For SnPb3 (P3m1) we set out to find the pressure at which its volume per atom reaches 36.33 Å³, within 0.07 Å³, by calculation with LDA in GPAW 26.7.0. The calculations could only be carried out at 0, 0.5, 1 and 1.5 GPa, so the answer has to be read from these settings.

We began at 0 GPa and obtained 37.72 Å³. The value obtained so far was too high, and since pressure lowers the volume per atom, the search moved to 0.5 GPa, which gave 37.21 Å³.

Following a straight line through the previous two results, we expected to meet the target at about 1.36 GPa. The closest available setting, 1.5 GPa, gave 36.32 Å³. That is close enough to the target of 36.33 Å³, and no further runs were needed.